Using PBEsol in VASP, we searched for the thickness of a film with (110) faces giving an ionisation energy of 6.973 eV for LiCl (rock salt), to within 0.020 eV. The available runs covered 3.6, 7.2, 10.7 and 14.3 Å and no other settings.

At 7.2 Å, the first result was 6.776 eV. The result fell short of the target. To find the direction, a second run followed at 14.3 Å, which gave 6.678 eV. Since the step had gone in the wrong direction, we tried 3.6 Å on the other side and obtained 6.985 eV. The value was within the tolerance, which ended the search.